**Search over pressure for a set lattice parameter c in KLiTe2 (P6_3/mmc)**

The target is a lattice parameter c of 13.011 Å for KLiTe2 (P6_3/mmc), with a tolerance of 0.007 Å. The setting varied is pressure. Each run is a PET-OMAD-S calculation in UPET. Runs are available only at 0, 0.5, 1, 1.5 and 2 GPa.

The first run, at 2 GPa, gives 12.990 Å. The value so far is too low. It is known that pressure usually shortens the lattice parameters. The next setting is therefore 1 GPa. It gives 13.010 Å. This lies close enough to the target of 13.011 Å. The search stops after two runs.